# Which of the crystals of space group Pnma has the effective electron mass I was after

I searched 9 crystals of space group Pnma for an effective electron mass of 0.704 mₑ, with a tolerance of 0.020 mₑ, calculating one candidate at a time with r2SCAN in GPAW 26.7.0.

Here is the minimum direct gap for each candidate, taken from earlier calculations:

| candidate | minimum direct gap (eV) |
|---|---|
| SnS | 1.44 |
| CdSnO3 | 1.58 |
| ZnSnO3 | 2.02 |
| NaZnF3 | 4.59 |
| MgSnO3 | 3.04 |
| TaVO5 | 2.54 |
| CsPbBr3 | 3.37 |
| MgInBr3 | 2.62 |
| BiSI | 2.19 |

Among crystals of space group Pnma, a larger minimum direct gap has mostly gone with a larger effective electron mass in earlier results. I relied on that when picking candidates. The first candidate is MgInBr3, and its effective electron mass comes out as 0.541 mₑ. The value is too low, so CsPbBr3 is tried next for its larger minimum direct gap of 3.37 eV. It gives 0.712 mₑ. So this is the crystal I was looking for.